## Mo (bcc): setting the volume per atom by means of the biaxial strain in the (111) plane

To determine the biaxial strain in the (111) plane at which Mo (bcc) attains a volume per atom of 15.40 Å³, within 0.02 Å³, a series of PET-MAD-S 1.6 calculations was carried out in UPET. Calculations are available only at -2.25, -1.5, -0.75 and 0 %, so the search is confined to these settings.

The search begins at 0 %, where the value is 15.82 Å³. It is known that stretching a crystal usually gives it more volume. As the result so far was too high, the search continued with -1.5 %, yielding 15.53 Å³.

A linear estimate based on the two most recent runs places the target near -2.17 %, so the next calculation is made at -2.25 %, the closest available setting. It yields 15.40 Å³. This lies within the tolerance, and the search ended there.